Which biaxial strain in the (001) plane brings NbAg (P4/mmm) to the target mean nearest-neighbour distance?

The aim is to find the biaxial strain in the (001) plane at which NbAg (P4/mmm) reaches a mean nearest-neighbour distance of 2.716 Å, to within 0.008 Å. We use PBEsol calculations, run in Quantum ESPRESSO. We can only run the calculation at -3, -1.5, 0, +1.5 and +3 %.

We start at 0 %, which gives 2.743 Å. The value so far is too high. Since stretching a crystal usually moves its atoms apart, the next setting to try is -1.5 %, which gave 2.701 Å. No available setting meets the target. The neighbouring settings -1.5 % and 0 % bracket 2.716 Å, yet both miss the tolerance. Of the two, -1.5 % comes closest at 2.701 Å, and linear interpolation puts the target at about -1.0 %.